Reaching a chosen minimum direct gap in Cd2PbSe2S (P-3m1) by adjusting biaxial strain in the (0001) plane

We want to find the biaxial strain in the (0001) plane at which Cd2PbSe2S (P-3m1) attains a minimum direct gap of 0.843 eV, to within 0.010 eV. This is done with a series of calculations using PBE in the unnamed plane-wave code. Runs can be made at 0, +1.2, +2.4 and +3.6 %, but not at values in between or beyond these.

We begin at +2.4 %, where the calculation yields 0.752 eV. Because the value falls short of the target and one point alone does not reveal the trend, we add a run at +3.6 %, which yields 0.665 eV. If the last two results are joined by a straight line, the target falls at about +1.1 %. The closest setting on offer is +1.2 %, which gives 0.844 eV. That is within the tolerance around the target of 0.843 eV, which brings the search to an end.